Of 13 crystals of space group R32, which reaches a density of 5.476 g/cm³ (tolerance 0.200 g/cm³)? Each candidate is calculated in turn with MACE-MPA-0 in MACE 0.3.16.

Known in advance for all candidates: the mean atomic mass.

| candidate | mean atomic mass (u) |
|---|---|
| MgZrAl2O6 | 26.5 |
| CaZrGa2O6 | 36.7 |
| ScInB2O6 | 27.7 |
| BaAl2B2O7 | 27.1 |
| BaHfBi2O6 | 83.0 |
| PtMo2 | 129.0 |
| ZrIn2PbO6 | 62.4 |
| Nb3Cr3Si2 | 61.4 |
| BaSc2TiO6 | 37.1 |
| GaInTe3 | 113.5 |
| PbGeO3 | 65.6 |
| SrTi3O6 | 32.7 |
| In5Sn | 115.5 |

Guide for the search: in crystals of space group R32, earlier results pair a higher mean atomic mass mostly with a higher density.

First run on PtMo2: 14.038 g/cm³.

A lower mean atomic mass should lower the result. Candidate MgZrAl2O6 (26.5 u) gives 4.547 g/cm³.

A linear estimate through the last two points gives a mean atomic mass of about 36.5 u. Candidate CaZrGa2O6 (36.7 u) is nearest and gives 5.482 g/cm³.

That matches the target within tolerance. The search ends with this crystal.